Finding, among arsenic-doped crystals that contain selenium, a crystal that meets a required substitution energy

Among 9 arsenic-doped crystals that contain selenium, we look for one whose substitution energy comes to 1.174 eV within 0.040 eV, calculating the substitution energy with PET-OMAD-S+D3(BJ) in UPET for one candidate after another.

The change in volume per atom of each candidate is already known from earlier calculations and is listed in the following table.

```
candidate    crystal structure                                                                 defect  change in volume (%)
Bi2Sb2Se3S3                R3m                                             As-doped, cell of 30 atoms                −0.927
WMoSe4                   P-6m2                                             As-doped, cell of 24 atoms                −0.423
Zn6Se5S                     Cm                                             As-doped, cell of 24 atoms                 0.032
Cd2TeSe                    R3m                                             As-doped, cell of 28 atoms                −1.546
HfSe2                CdI2 type  As-doped, −0.75% biaxial strain in the (0001) plane, cell of 27 atoms                −0.213
ZnCd2HgSe3S                 Pm                                             As-doped, cell of 32 atoms                −0.131
Mo2TeSe3                  P3m1   As-doped, −1.5% biaxial strain in the (0001) plane, cell of 54 atoms                −0.218
W4SeS7                    P3m1                                             As-doped, cell of 48 atoms                −0.115
Cd2SeS                    R-3m                                             As-doped, cell of 28 atoms                 0.776
```

The candidates are chosen with a rule drawn from earlier results for arsenic-doped crystals that contain selenium, in which those with a larger change in volume per atom have mostly shown a higher substitution energy.

Taking As-doped HfSe2 as the first candidate, we obtain a substitution energy of 1.865 eV. As the last result is too high, we move to As-doped Cd2TeSe, whose change in volume per atom is smaller at −1.546 %, and obtain 1.196 eV. This meets the target 1.174 eV within the tolerance, and the search among the crystals concludes after two runs.